## Screening crystals that contain strontium for a target effective electron mass

Among 11 crystals that contain strontium, the aim is an effective electron mass of 0.38 mₑ within 0.01 mₑ. Candidates are calculated one after another with LDA in VASP 6.6.1. Geometries come from an earlier relaxation with PBE. From earlier calculations, the band gap of every candidate is already known, as listed below.

```
candidate               band gap (eV)
Sr2ZrPbO6 (P4mm)                0.672
Sr2ZrPbO6 (C2/m)                1.950
SrCaZr2O6 (P4/mmm)              3.181
Sr2ZrSnO6 (P4/mbm)              2.633
SrHfO3 (P4/mbm)                 3.493
Sr4ZrHfTi2O12 (I4/mmm)          2.249
SrHfAl2O6 (R32)                 3.511
BaSr2Hf4PbO12 (I4/mmm)          3.323
Sr2TaInO6 (P4/mmm)              0.716
Sr3Ti2SnO9 (P4/mmm)             1.706
BaSrZr2O6 (Pmma)                3.074
```

Since earlier results for crystals that contain strontium show a larger effective electron mass mostly where the band gap is larger, the candidates are chosen with this in mind.

First comes SrHfO3, whose effective electron mass comes out as 0.50 mₑ. With the value above the target, Sr2ZrSnO6 is tried next for its smaller band gap of 2.633 eV. The result is 0.38 mₑ. The target of 0.38 mₑ is met within the tolerance by this crystal, and no further candidates are needed.